This entry records a search among 10 crystals of two elements for one with an elastic constant C11 of 120.12 GPa, within 6.00 GPa. Candidates are calculated one after another with rVV10, using the unnamed code. Each candidate's volume per atom is already known from earlier work and is given in the table below.

<table>
<tr><th>candidate</th><th>structure</th><th>volume per atom (Å³)</th></tr>
<tr><td>CdCl2</td><td>R-3m</td><td>25.256</td></tr>
<tr><td>YIn</td><td>CsCl type</td><td>26.845</td></tr>
<tr><td>PbBr2</td><td>P3m1</td><td>35.473</td></tr>
<tr><td>WTe2</td><td>R3m</td><td>26.761</td></tr>
<tr><td>SnO</td><td>P4/nmm</td><td>18.714</td></tr>
<tr><td>Se2C</td><td>rutile</td><td>29.769</td></tr>
<tr><td>WTe2</td><td>P6_3/mmc</td><td>26.630</td></tr>
<tr><td>SiS2</td><td>CdI2 type</td><td>18.658</td></tr>
<tr><td>WS2</td><td>P6_3/mmc</td><td>18.599</td></tr>
<tr><td>GeI2</td><td>R-3m</td><td>36.761</td></tr>
</table>

For crystals of two elements, previous results suggest that the elastic constant C11 is mostly lower when the volume per atom is larger, and the candidates are chosen with this in mind.

Starting with SiS2, the result is 186.32 GPa.

This is too high, so a crystal with a larger volume per atom is tried next: WTe2 (P6_3/mmc), whose volume per atom is 26.630 Å³. It gives 121.37 GPa.

With this result the crystal sought has been found, and the search ends.